# Data on films that contain magnesium: selection by ionisation energy

A crystal with an ionisation energy of 5.562 eV, to within 0.040 eV, is to be found among 8 films that contain magnesium. Each candidate is calculated in turn with PBE in Quantum ESPRESSO.

Values of the band gap from earlier calculations are given below for all candidates.

| candidate | crystal structure | film | band gap (eV) |
|---|---|---|---|
| CaMg2Sb2(0001) | P-3m1 | 15.2 Å | 1.18 |
| MgZnO2(11-20) | R3m | 9.8 Å | 1.88 |
| MgSnAs2(11-20) | R3m | 8.6 Å | 0.56 |
| MgCdSeS(11-20) | R3m | 4.2 Å | 2.59 |
| MgCdTe2(11-20) | P3m1 | 9.3 Å | 1.98 |
| Mg3Cd3Te2SeS3(10-10) | P31m | 19.5 Å | 1.49 |
| MgGaInO4(11-20) | R3m | 6.8 Å | 1.69 |
| Mg2ZnCdO4(11-20) | R3m | 7.8 Å | 1.33 |

The choice was guided by earlier results for films that contain magnesium, in which the ionisation energy is mostly higher where the band gap is larger. The calculation for the first candidate, MgCdTe2(11-20), yields 5.644 eV. The last value lies above the target. Moving to a smaller band gap, MgZnO2(11-20) (1.88 eV) is calculated, and 5.542 eV is obtained. The target of 5.562 eV is matched within the tolerance by this crystal, and the search was closed after two runs.